I want the pressure at which CdGeAs4P2 (P-6m2) has a mean nearest-neighbour distance of 2.5450 Å, to within 0.0050 Å. The runs are PBE+D3(BJ) calculations in VASP. My calculations are restricted to 0, 3, 6 and 12 GPa, so the answer has to come from those runs.

Run 1, at 3 GPa, gives 2.5732 Å.

The last result is too high, and pressure usually brings the atoms closer together. I therefore chose 6 GPa as the next setting. Result: 2.5485 Å.

The run at 6 GPa gives 2.5485 Å, which meets the target. I stop here after two runs.